Here the question is which of 12 crystals that contain platinum reaches a volume per atom of 12.3 Å³, within 0.1 Å³. The candidates are calculated with AM05 in VASP 6.6.1, one at a time.

Each candidate's mean atomic mass is known in advance. The values are as follows.

\begin{tabular}{lr}
\hline
candidate & mean atomic mass (u) \\
\hline
Ti3Co4Pt (R-3m) & 71.8 \\
Al4Ni3Pt (Pm) & 59.9 \\
CoPt (P4/mmm) & 127.0 \\
NiPtIr2Si4 (Pm) & 93.8 \\
MnNiPdPt (Pmmm) & 103.8 \\
NiPtGe (P4/nmm) & 108.8 \\
PtSn2 (fluorite) & 144.2 \\
AgPt (Pmmn) & 151.5 \\
Ni3PtSi4 (Pm) & 60.4 \\
PtSi (Pnma) & 111.6 \\
Al4Ni3Cu2Pt (P3m1) & 60.6 \\
PtIrSi2 (Pmc2\_1) & 110.9 \\
\hline
\end{tabular}

For crystals that contain platinum, a higher mean atomic mass has mostly gone together with a larger volume per atom in earlier results. We use this to decide which candidate to try.

We begin with CoPt. Its volume per atom comes out as 12.8 Å³. Too high. PtSi, with a lower mean atomic mass of 111.6 u, comes next. It yields 14.8 Å³. The result for PtSi moved away from the target, against the rule of thumb. So the mean atomic mass is not all that counts. The search continues. We need a lower value, so we move to a lower mean atomic mass. Ti3Co4Pt has 71.8 u and gives 12.3 Å³. That is close enough to 12.3 Å³, and the search ends with this crystal.